At which biaxial strain in the (001) plane does the density of BaCu2S2 (I4/mmm) come to 5.898 g/cm³, within 0.010 g/cm³? I answered this with PBEsol calculations in VASP. The available settings are 0, +1, +2 and +3 %. No runs are possible between or beyond these values.

My first run was at +2 %. It gave 5.831 g/cm³.

The value so far is too low. Since stretching a crystal usually lowers its density, I moved to +1 %, which gave 5.897 g/cm³. Since this lies within the tolerance, no further runs were needed. The search took two runs in total.